Which strain along [001] under uniaxial stress gives Sn4SeS7 (Cm) a uniaxial stress of 1.214 GPa, within 0.200 GPa? Runs with LDA in CP2K are used to find it. Runs are available only at -2, -1, +1 and +2 %.

The first setting is -1 %. It gives -1.225 GPa. The last result was too low. The next setting was chosen on the side indicated by a known effect. That effect is that more stretching needs more tensile stress. With +1 %, the value is 1.170 GPa. This is within the tolerance of the target, so the search stops.